### The effective electron mass of crystals of two elements and the search for a target value

Which of 11 crystals of two elements has an effective electron mass of 0.25 mₑ, within 0.03 mₑ? To answer this, we run PBE calculations in VASP, one candidate at a time.

Each candidate's band gap is known from earlier calculations. The values are as follows.

```
candidate    structure  band gap (eV)
MgO           wurtzite           3.41
YF3              Fm-3m           5.72
TiC        zinc blende           0.45
RuS2              Pa-3           0.60
ZnO        zinc blende           0.63
TaN             I4_1md           0.57
CO2           P4_12_12           6.53
BiF3             Fm-3m           3.96
PbTe         rock salt           0.83
Cs2Se         P6_3/mmc           1.81
LiF          rock salt           8.88
```

Earlier results for crystals of two elements show that those with a larger band gap mostly have a larger effective electron mass. I use this to guide the choice. For the first candidate, BiF3, we obtain 0.56 mₑ. Because the result is too high, we move to a smaller band gap and choose PbTe (0.83 eV). Its result is 0.14 mₑ. A linear estimate from the last two results points to a band gap of about 1.65 eV. Cs2Se comes closest among those left, with 1.81 eV, and gives 0.26 mₑ. The search stops here, after three runs, because this crystal meets the target closely enough.